Crystals that contain palladium: locating a target elastic constant C11

Among 13 crystals that contain palladium, which has an elastic constant C11 of 282.0 GPa, within 4.0 GPa? We calculate the elastic constant C11 for one candidate after another with MEAM in LAMMPS.

The table lists the volume per atom of every candidate, taken from earlier calculations.

| candidate | volume per atom (Å³) |
|---|---|
| Ni2Pd (P6_3/mmc) | 12.776 |
| Co6Pd (P-3m1) | 11.704 |
| AlPd8 (I4/mmm) | 14.335 |
| Ni2Pd (CdI2 type) | 12.480 |
| Co5Pd (P4/mmm) | 11.727 |
| Ni3Pd2 (I4/mmm) | 12.579 |
| FePd (WC type) | 13.653 |
| Co4Pd (I4/mmm) | 11.849 |
| Co3Pd2 (R-3m) | 12.740 |
| Co3Pd2 (I4/mmm) | 12.546 |
| Ni2Pd (P-3m1) | 12.480 |
| FePd (R-3m) | 13.685 |
| Co5Pd3 (P-6m2) | 12.607 |

Earlier results for crystals that contain palladium show that those with a larger volume per atom mostly have a lower elastic constant C11. This guides the choice of the next candidate.

The first run concerns Co5Pd and gives 360.4 GPa. This result is too high. A crystal with a larger volume per atom is tried next. That is Ni2Pd (P6_3/mmc), with a volume per atom of 12.776 Å³. It gives 279.8 GPa. This crystal is the one sought, and the search ends.